The target is a volume per atom of 22.1 Å³ for GaAs (wurtzite), with a tolerance of 0.1 Å³. The setting to be varied is the biaxial strain in the (0001) plane. All runs use PBEsol in VASP 6.6.1. Calculations are available only at the following settings: -1.5, -0.75, 0, +0.75 and +1.5 %.

We begin at 0 %. The result is 22.7 Å³. So far the result is too high. It is known that stretching a crystal usually gives it more volume. The search therefore moves to −1.5 %. The value there is 22.1 Å³. This lies within the tolerance of the target, so the search ends.